## Picking a crystal by band gap from crystals of space group Pmmn

Question: which of the 9 crystals of space group Pmmn has a band gap of 4.753 eV, within 0.100 eV? I calculate the band gap with r2SCAN+D3(BJ) in the unnamed code, one candidate at a time.

I collect the volume per atom of each candidate from earlier calculations in the table below.

| candidate | volume per atom (Å³) |
|---|---|
| LaTe2 | 31.74 |
| Nb2S5 | 27.68 |
| CuTe | 22.47 |
| Cu3Sn | 13.70 |
| V2O5 | 12.44 |
| VClO | 16.32 |
| Nb2O5 | 13.93 |
| TiClO | 16.06 |
| ZrHfO4 | 11.10 |

Earlier results for crystals of space group Pmmn show that those with a larger volume per atom mostly have a smaller band gap. I use this to choose the next candidate. I start with TiClO: 0.000 eV. That is below the target. I move to a smaller volume per atom and take ZrHfO4 (11.10 Å³), which gives 4.788 eV. This is the crystal I was looking for, and the search ends after two runs.